## Selection of a crystal with a prescribed ionisation energy from sheets that contain platinum

The aim is to identify, among 8 sheets that contain platinum, a crystal whose ionisation energy is 5.62 eV to within 0.04 eV. Candidates are calculated one after another with PBE+D3(BJ) using VASP.

For reference, the band gaps of the candidates, taken from earlier calculations, are as follows.

```
candidate,form,band gap (eV)
PtSe2,"parallel, Se over a deeper Se",0.216
Pt3SnSe6S2,single layer,0.879
HfPt2S6,single layer,1.272
HfPtS4,2 layers,0.998
PdPtS4,2 layers,0.187
PdPtCl4,2 layers,1.055
HfPt2Se6,2 layers,0.572
PtSn2Se4S2,single layer,1.002
```

The search draws on a tendency seen in earlier results for sheets that contain platinum, where those with a larger band gap mostly also have a higher ionisation energy.

The first candidate is Pt3SnSe6S2, with an ionisation energy of 5.39 eV.

Too low, so the search moves to a larger band gap. PdPtCl4, with 1.055 eV, gives 6.28 eV.

A linear estimate from the last two results places the target near a band gap of 0.924 eV. The closest remaining candidate is HfPtS4, at 0.998 eV, which yields 6.10 eV.

After three runs, the search is complete and has not found the wanted crystal. The interval from 0.879 eV to 0.998 eV is where its band gap is expected to lie, judging by the results so far and the search rule, yet no remaining candidate falls inside it. The value closest to the aim of 5.62 eV was 5.39 eV, obtained for Pt3SnSe6S2.